Among 12 crystals that contain arsenic, which one reaches an elastic constant C12 of 113.6 GPa within 4.0 GPa? SevenNet-0 calculations in SevenNet 0.13.0 test one candidate at a time. Earlier calculations give the mean nearest-neighbour distance of each candidate:

| candidate | structure | mean nearest-neighbour distance (Å) |
|---|---|---|
| Cs2AgAsCl6 | Fm-3m | 2.800 |
| Al2Ga4As3P3 | P-4m2 | 2.413 |
| CoNiAsP | P-3m1 | 2.323 |
| GaInBAs3 | P3m1 | 2.341 |
| Al3GaCd4As4S4 | R3m | 2.416 |
| Ge3As4 | Fd-3m | 2.573 |
| TiRhAs | half-Heusler | 2.563 |
| AlIn2Sb2As | P3m1 | 2.704 |
| PtAs2 | Pa-3 | 2.483 |
| GaIn3As4 | P-43m | 2.582 |
| GaIn4AsP4 | R3m | 2.525 |
| TaAsO5 | P4/nmm | 1.743 |

For crystals that contain arsenic, earlier results link a larger mean nearest-neighbour distance to a lower elastic constant C12 in most cases. The choice of the next candidate follows this trend.

First comes GaIn3As4. Its elastic constant C12 is 35.0 GPa.

Too low, so the search moves to a smaller mean nearest-neighbour distance. The choice is CoNiAsP, with 2.323 Å, which gives 193.6 GPa.

The last two results, joined by a straight line, call for a mean nearest-neighbour distance near 2.454 Å. Among those left, PtAs2 (2.483 Å) is closest. It gives 112.5 GPa.

This crystal meets the target of 113.6 GPa within the tolerance and is the one that was looked for.